At which strain along a shortest lattice vector under uniaxial stress does the ionisation energy of TiBr2 (single layer) reach 4.603 eV, within 0.005 eV? This is determined here through r2SCAN calculations in VASP. Calculations are available only at the following settings: -1.2, 0, +1.2 and +2.4 %.

The first run, at +2.4 %, gives 4.537 eV. An extreme setting was used for the first run, and the resulting value fell short of the target. The remaining settings all lie on one side of it. Of these, +1.2 % came next and gave 4.569 eV. A straight line through the last two runs reaches the target at about -0.1 %. The nearest available setting, 0 %, gives 4.601 eV. With this result inside the tolerance, the search stops.